From 11 crystals that contain indium, a crystal is to be identified whose bulk modulus is 117.1 GPa, within 3.0 GPa. The bulk modulus is obtained one candidate at a time from MACE-MPA-0 calculations in MACE. The values of formation energy from earlier calculations are collected in the following table.

```json
[
  {"candidate": "YScIn2O6 (P-3m1)", "formation energy (eV/atom)": -2.6209},
  {"candidate": "LuInCu2O4 (P-3m1)", "formation energy (eV/atom)": -1.9395},
  {"candidate": "InPbO3 (cubic perovskite)", "formation energy (eV/atom)": -1.0754},
  {"candidate": "Al2GaIn3As4P2 (C2)", "formation energy (eV/atom)": -0.3391},
  {"candidate": "Sc2Ga5InN8 (P-42m)", "formation energy (eV/atom)": -0.6624},
  {"candidate": "Al3In2As4P (Imm2)", "formation energy (eV/atom)": -0.3863},
  {"candidate": "AlGa6InAs8 (Pm)", "formation energy (eV/atom)": -0.3431},
  {"candidate": "InNiSn (I4/mmm)", "formation energy (eV/atom)": -0.0965},
  {"candidate": "GaIn4Sb4N (Cm)", "formation energy (eV/atom)": -0.0050},
  {"candidate": "LiInTe2 (Fd-3m)", "formation energy (eV/atom)": -0.5462},
  {"candidate": "In4Cu (Ccce)", "formation energy (eV/atom)": 0.0121}
]
```

The choice is guided by earlier results for crystals that contain indium: where the formation energy is higher, the bulk modulus mostly takes a smaller value.

The search begins with InNiSn. Its bulk modulus is calculated to be 69.4 GPa.

The result lies below the target. The next choice is therefore InPbO3, whose formation energy of -1.0754 eV/atom is lower. Its result is 91.6 GPa.

A straight line through the last two results puts the target at a formation energy of about -2.1998 eV/atom. Of the crystals left, LuInCu2O4 comes nearest, with -1.9395 eV/atom. It gives 117.3 GPa.

As this agrees with the target value of 117.1 GPa within the tolerance, this crystal is the one sought.